# A target shear modulus among crystals that contain germanium

Candidates: 12 crystals that contain germanium. Target shear modulus: 330 GPa, within 2 GPa. Method: r2SCAN in the unnamed plane-wave code, one candidate at a time.

The table lists the mean nearest-neighbour distance for each candidate. The values come from earlier calculations.

| candidate | structure | mean nearest-neighbour distance (Å) |
|---|---|---|
| LiAgGe | P6_3/mmc | 2.69 |
| Sc2FeGe2Sn4 | I4/mmm | 2.66 |
| SrPdGe3 | I4mm | 2.68 |
| RuWGe2 | Heusler | 2.66 |
| Ca3GeAs | Pm-3m | 2.96 |
| ZrTaGe2 | R-3m | 2.65 |
| Si6Ge5Sn | P31m | 2.40 |
| GeTe | R3m | 2.81 |
| Si5Ge3 | P-43m | 2.38 |
| ZnGeAs2 | I-42d | 2.45 |
| HfNbGe2 | P4/mmm | 2.66 |
| GeC7 | P-43m | 1.65 |

Among crystals that contain germanium, a larger mean nearest-neighbour distance mostly goes with a lower shear modulus. Earlier results show this. The choice of candidate follows it.

First up: HfNbGe2, with a calculated shear modulus of 61 GPa. Too low. GeC7, with a smaller mean nearest-neighbour distance of 1.65 Å, comes next. It yields 330 GPa. This crystal fits the requirement. No further candidates are needed.